# Selection of crystals of space group R3m that contain phosphorus by shear modulus

The aim is to identify, among 13 crystals of space group R3m that contain phosphorus, a crystal whose shear modulus is 42 GPa within 1 GPa. Calculations with PET-MAD-S 1.6 in UPET are performed on one candidate at a time.

For each candidate the volume per atom is known from prior calculations, as set out below.

| candidate | volume per atom (Å³) |
|---|---|
| Al7As5P2 | 22.2 |
| Al2GaInBP5 | 19.6 |
| GaIn6P7 | 24.9 |
| GaIn6As5P2 | 26.9 |
| BaHfBiP | 28.7 |
| In4P3N | 23.0 |
| Ga5Sb3P2 | 25.3 |
| Al4In4SbAs3P4 | 25.1 |
| AlGaSbP | 24.5 |
| AlB4P5 | 13.1 |
| In4B3P7 | 19.3 |
| InBP2 | 18.2 |
| Al2GaB2P5 | 16.8 |

Prior results for crystals of space group R3m that contain phosphorus suggest that the shear modulus is mostly lower where the volume per atom is larger, and the search makes use of this relation.

1. The search begins with In4P3N, for which the calculation gives 33 GPa.
2. This result is too low, so a crystal with a smaller volume per atom is taken next: Al7As5P2, whose volume per atom is 22.2 Å³. It gives 42 GPa.

The result matches the target of 42 GPa, so this crystal is the one sought, found after two runs.